## NaInO (P4/mmm): search over biaxial strain in the (001) plane for a target Fermi velocity

Target for NaInO (P4/mmm): a Fermi velocity of 5.714 ×10⁵ m/s, within 0.020 ×10⁵ m/s. I change the biaxial strain in the (001) plane and calculate each setting with PBE in FLEUR. Before these runs, the structures were relaxed with PBEsol. I can only run the calculations at -1, 0, +1 and +2 %.

The first run, at -1 %, gives 6.174 ×10⁵ m/s. My starting point was already at the end of the range, and the result there was too high. That leaves only one direction to go, so the next run was +1 %, which gave 5.847 ×10⁵ m/s.

The linear estimate from the last two runs is about +1.8 %. I used +2 %, the closest setting, and got 5.702 ×10⁵ m/s. This is within tolerance, so the search ends after three runs.

For the record, these are all the runs in the order they were made.

| strain (%) | mean Fermi velocity (×10⁵ m/s) |
|---|---|
| -1 | 6.174 |
| 1 | 5.847 |
| 2 | 5.702 |